### Choosing the share of S replaced by Te that gives Li3NbS4 (P-43m) its target lattice parameter a

We seek the share of S replaced by Te at which Li3NbS4 (P-43m) has a lattice parameter a of 6.05 Å (tolerance 0.02 Å). The lattice parameter a is calculated with PBEsol, using GPAW. The available settings are 0, 25, 50, 75 and 100 %. Runs cannot be performed anywhere else.

The first run, at 50 %, gives 6.27 Å.
This is too high, and one run does not show which way to go, so a second run is made at 0 %. It gives 6.04 Å.
This falls within the tolerance, which ends the search.